# Looking through crystals that contain bismuth for a target maximum zone-centre phonon frequency without LO shift

Using SevenNet-0 in SevenNet, we search 8 crystals that contain bismuth for one with a maximum zone-centre phonon frequency without LO shift of 199 cm⁻¹, allowing a deviation of 20 cm⁻¹. Candidates are calculated one at a time.

For each candidate we already have the mean nearest-neighbour distance from previous calculations:

```json
[
  {"candidate": "YPtBi", "structure": "P4_2/mmc", "mean nearest-neighbour distance (Å)": 2.95},
  {"candidate": "Sr2ScBiO6", "structure": "R-3", "mean nearest-neighbour distance (Å)": 2.20},
  {"candidate": "Bi2SeO2", "structure": "I4/mmm", "mean nearest-neighbour distance (Å)": 2.54},
  {"candidate": "Ba3Ca3AlBiO2", "structure": "P-4m2", "mean nearest-neighbour distance (Å)": 2.77},
  {"candidate": "Gd2AuBi4", "structure": "P-4m2", "mean nearest-neighbour distance (Å)": 3.08},
  {"candidate": "ScSn2BiO6", "structure": "Amm2", "mean nearest-neighbour distance (Å)": 2.09},
  {"candidate": "RbNa2BiI6", "structure": "Fm-3m", "mean nearest-neighbour distance (Å)": 3.38},
  {"candidate": "GaAg6Bi", "structure": "Pmm2", "mean nearest-neighbour distance (Å)": 2.91}
]
```

In earlier results for crystals that contain bismuth, the mean nearest-neighbour distance and the maximum zone-centre phonon frequency without LO shift mostly move in opposite directions, so a larger mean nearest-neighbour distance points to a lower maximum zone-centre phonon frequency without LO shift. This guides the choice. The search starts with Gd2AuBi4, which gives 113 cm⁻¹. That is too low. Moving to a smaller mean nearest-neighbour distance, we take GaAg6Bi, whose mean nearest-neighbour distance is 2.91 Å. Its result is 149 cm⁻¹. The linear estimate from the last two results is a mean nearest-neighbour distance of about 2.67 Å. The closest remaining candidate is Ba3Ca3AlBiO2, with 2.77 Å, and it yields 319 cm⁻¹. After three runs, the search ends without a match. From the results so far and the rule that guided the search, the crystal we are looking for should have a mean nearest-neighbour distance between 2.77 Å and 2.91 Å. However, none of the untried candidates falls in that range. The closest result was that of GaAg6Bi, at 149 cm⁻¹.